Biaxial strain in the (100) plane needed for a chosen minimum direct gap in Si5GeN8 (Pm)

Target: a minimum direct gap of 4.255 eV for Si5GeN8 (Pm), within 0.020 eV. Setting: biaxial strain in the (100) plane. Method: LDA in VASP 6.6.1. Runs can be done only at -2.25, -1.5, -0.75 and 0 %, and at no other settings.

At 0 %, the first result is 4.218 eV. Run one used an extreme setting, and its value was too low. That leaves settings on one side only, and -1.5 % comes next, giving 4.401 eV. One result is on each side of the target, at -1.5 % and 0 %. The run at -0.75 % in between comes out at 4.319 eV. This one has no exact answer. -0.75 % and 0 % sit next to each other and their results enclose 4.255 eV, but both are outside the tolerance. 0 % gives the closest value, 4.218 eV. Drawing a straight line between the two results, the target would be reached at around -0.27 %.